Which of 9 yttrium-doped crystals reaches a change in volume per atom of 1.425 %, within 0.100 %? We answer by computing candidates in turn with r2SCAN in the unnamed plane-wave code. Earlier calculations give the distance to the site's neighbours of each candidate, as listed below.

| candidate | crystal structure | defect | mean distance to neighbours (Å) |
|---|---|---|---|
| Sc2O3 | C2/m | Y-doped, cell of 45 atoms | 2.255 |
| PaN | rock salt | Y-doped, cell of 54 atoms | 2.463 |
| Sc2S3 | Fddd | Y-doped, cell of 40 atoms | 2.690 |
| Sc9ZrIn2 | P4/mmm | Y-doped, cell of 24 atoms | 3.261 |
| NbN | WC type | Y-doped, cell of 36 atoms | 2.334 |
| ThWB4 | Cmmm | Y-doped, cell of 24 atoms | 2.887 |
| AcBa3 | P6_3/mmc | Y-doped, cell of 24 atoms | 4.157 |
| SrCu2O3 | Pmmn | Y-doped, cell of 48 atoms | 2.439 |
| ZrHf3O8 | P-42m | Y-doped, cell of 48 atoms | 2.239 |

Previous results on yttrium-doped crystals indicate that the change in volume per atom is mostly smaller where the distance to the site's neighbours is larger. The search relies on this trend.

Y-doped Sc9ZrIn2 is calculated first. The result is 1.286 %. The value lies below the target, so we move to a smaller distance to the site's neighbours. Y-doped ThWB4 has 2.887 Å and gives -1.531 %. Y-doped ThWB4 departs from the expected trend. Its result lies further from the target. Other factors besides the distance to the site's neighbours must matter. Since the value is below the target, we try Y-doped Sc2O3, with a smaller distance to the site's neighbours of 2.255 Å. This gives 1.426 %. This crystal is therefore the one sought, and the search ends.